The aim here is to find the strain along [11-20] under uniaxial stress at which HfNb5N6 (P-6m2) has a volume per atom of 10.491 Å³, to within 0.010 Å³. The runs were done with PBEsol in Quantum ESPRESSO. Bear in mind that we can only look at -1.2, 0, +1.2 and +2.4 %, since those are the settings for which runs can be done here.

The first run, at 0 %, gives 10.563 Å³. The value so far is too high. Since stretching a crystal usually gives it more volume, the next setting to try is -1.2 %, which gives 10.498 Å³. That meets the target within the tolerance, which ends the search after two runs.